Which biaxial strain in the (010) plane brings the mean nearest-neighbour distance of Mg2TiO4 (Imma) to 1.9856 Å within 0.0020 Å? Rigid-ion Morse runs in LAMMPS 22 Jul 2025 decide it. Only -3, -1.5, 0, +1.5 and +3 % are available as settings.

At 0 % the result is 1.9647 Å. The value is too low. Since stretching a crystal usually moves its atoms apart, the next setting is +1.5 %, which gives 1.9744 Å. By a linear estimate the target lies at about +3.2 %. Next run at +3 %, the nearest setting: 1.9844 Å. This lies within tolerance. No further runs are needed.